# Strain along [100] under uniaxial stress as a handle on the volume per atom of KNbO3 (P4mm)

For KNbO3 (P4mm), the task is to tune the strain along [100] under uniaxial stress until the volume per atom is 12.85 Å³ to within 0.01 Å³. The calculations were done with PBEsol in Quantum ESPRESSO 7.5. Keep in mind that runs are only possible at -1, 0, +1 and +2 %, so the answer has to be one of those settings.

Starting at 0 %, the result is 12.79 Å³. As the value is too low and stretching a crystal usually gives it more volume, the search shifts to +2 %. That run gave 12.93 Å³. The linear estimate from the last two runs is about +0.9 %. I used the nearest available setting, +1 %, and got 12.85 Å³. This one is inside the tolerance, which ends the search.